We search 12 crystals that contain sulfur for one whose band gap equals 0.508 eV within 0.090 eV. Each candidate in turn gets a calculation with TPSS in VASP 6.6.1. Before these calculations, the crystal structures were relaxed with PBE.

For every candidate, we already know the mean atomic mass, listed here:

```
candidate         structure  mean atomic mass (u)
ZrHf3S8               P-4m2                    74
ZnS                wurtzite                    49
Hg2SeS                 P3m1                   128
HgS                  P3_121                   116
Pb2TeS               P4/mmm                   144
MgSO4                  Cmcm                    20
CsInSO                 Pmm2                    74
CaOsS3     cubic perovskite                    65
SnS2                  Fd-3m                    61
ZnS             zinc blende                    49
MnPbS2                 C2/m                    82
GaAuS2                 P3m1                    83
```

To choose among the candidates, the search uses what earlier results show for crystals that contain sulfur, namely that a higher mean atomic mass mostly comes with a smaller band gap.

A first calculation for MgSO4 yields 5.747 eV. The result lies above the target. We therefore turn to Hg2SeS, whose mean atomic mass of 128 u is higher, and obtain 0.000 eV. From a straight line through the last two results, the target corresponds to a mean atomic mass of about 118 u. Of the crystals left, HgS (116 u) fits best and returns 0.000 eV. Too low, so we pick a crystal with a lower mean atomic mass, namely GaAuS2 at 83 u. It yields 0.000 eV. This is too low, so the next candidate has a lower mean atomic mass: ZrHf3S8, with 74 u. It gives 0.820 eV. Too high, so we pick a crystal with a higher mean atomic mass, namely MnPbS2 at 82 u. It yields 0.501 eV. This value meets the target of 0.508 eV, so the search has found its crystal.